Which of 11 crystals that contain gallium had a formation energy of −2.200 eV/atom, within 0.080 eV/atom? The formation energy was calculated for one candidate at a time with PBEsol in Quantum ESPRESSO.

For each candidate, the volume per atom was known from previous calculations. These values are collected in the following table.

```
candidate,structure,volume per atom (Å³)
GaIn4Bi2P3,Imm2,28.8
AlGa6InO12,P1,10.8
MgGa2O4,R3m,10.3
GaInB2As4,P4/mmm,17.0
AlGaIn2N4,I-4,13.0
Al2GaInN4,I-4,11.8
GaIn2N3,Pm,14.0
GaCuSe2,P6_3/mmc,22.3
GaAuTe2,P-3m1,24.2
Ga6As5P,P3m1,22.2
AlGa2Sb2As,I-4m2,21.3
```

Earlier results for crystals that contain gallium showed that those with a larger volume per atom mostly had a higher formation energy, and this guided the choice.

The first candidate was AlGaIn2N4, with a formation energy of −0.519 eV/atom.

The value was too high, pointing to a smaller volume per atom. The next candidate, MgGa2O4 with 10.3 Å³, gave −2.196 eV/atom.

This was the crystal in question, since its value lay within the tolerance of the target.